Protocol: the biaxial strain in the (001) plane needed for a target mean nearest-neighbour distance of Li2CdSnS4 (Pmn2_1)

Using VASP 6.6.1 with PBEsol, I determine at which biaxial strain in the (001) plane the mean nearest-neighbour distance of Li2CdSnS4 (Pmn2_1) is 2.4218 Å, to within 0.0010 Å. I can run the calculations only at the following settings: 0, +1.2, +2.4 and +3.6 %.

My first calculation is at 0 %, with a result of 2.4131 Å.

The result so far is too low. Since stretching a crystal usually moves its atoms apart, I move to +2.4 %, which gives 2.4296 Å.

The linear estimate from the last two runs is about +1.3 %. The closest setting is +1.2 %. It gives 2.4222 Å.

This is close enough to 2.4218 Å, so no further run is needed.